Task: find the biaxial strain in the (0001) plane at which the density of CsRbCl2 (P-3m1) reaches 2.96 g/cm³, within 0.01 g/cm³. Calculations use MACE-MPA-0 in MACE. Calculations are restricted to the settings 0, +1, +2 and +3 %.

The first run, at +2 %, gives 2.91 g/cm³.

Status: the value is too low. It is known that stretching a crystal usually lowers its density. Setting +1 % lies on the side this indicates, and its result is 2.96 g/cm³.

The search ends here, since the result is close enough to the target. Total: two runs.